### Finding the biaxial strain in the (111) plane that gives AlSb (zinc blende) a target mean nearest-neighbour distance

At what biaxial strain in the (111) plane does the mean nearest-neighbour distance of AlSb (zinc blende) reach 2.681 Å, to within 0.001 Å? This is answered with a series of r2SCAN calculations in VASP 6.6.1. The workflow supports runs at the following settings only: -2, -1, 0, +1 and +2 %.

The first run, at 0 %, gives 2.678 Å. At this point the result is too low. It is known that stretching a crystal usually moves its atoms apart, so the search moves to +1 %, obtaining 2.679 Å. A straight line through the last two runs reaches the target at about +3.0 %. The nearest available setting is +2 %, which gives 2.681 Å. That is within the tolerance of the target value, and no further runs are needed.